Finding the biaxial strain in the (110) plane that gives Ba2ZrTiO6 (P4/mmm) a target strain normal to the plane

Using PBEsol in VASP, we looked for the biaxial strain in the (110) plane at which the strain normal to the plane of Ba2ZrTiO6 (P4/mmm) equals 1.208 % to within 0.100 %. Because runs can only be done at -2, -1, +1 and +2 %, the question has to be settled at one of these settings.

At −1 %, the first calculation yields 0.611 %. Our current value is too low. Physics points the way here: a crystal that is stretched in a plane usually gets thinner across it. Following that, we moved to −2 % and obtained 1.260 %. With that, the result sits within the tolerance of the target, and the search closes after two runs. Interpolated between the runs, the setting for exactly 1.208 % comes out at about −1.92 %.